Using UPET with PET-OMat-S, a series of runs for YC2 (I4/mmm) was made to locate the strain along [001] under uniaxial stress that gives a minimum optical phonon frequency of 314 cm⁻¹ to within 1 cm⁻¹. Only the settings -3, -2, -1 and 0 % were accessible in the calculations.

The search begins at -3 %, where the result is 307 cm⁻¹.

The first run was made at one end of the available range, and its result was too low. Only settings on one side of it therefore remain, and the next run uses -2 %, which gives 311 cm⁻¹.

The linear estimate based on the last two runs is about -1.2 %. Running at the nearest available setting, -1 %, yields 314 cm⁻¹.

With this value inside the tolerance, the search is complete.